## On the share of Cd replaced by Hg required for a chosen lattice parameter a in YCd (CsCl type)

The task is to determine the share of Cd replaced by Hg that brings the lattice parameter a of YCd (CsCl type) to 3.678 Å ± 0.001 Å, by calculations with PBEsol in GPAW. Results can be obtained at 0, 25, 50, 75 and 100 %, but not at intermediate settings.

The first run, at 50 %, gives 3.675 Å. The result lies below the target. To learn which way to move, a second run is made at 25 %. It gives 3.678 Å. The target was 3.678 Å. This result is within the tolerance, so no further run is needed.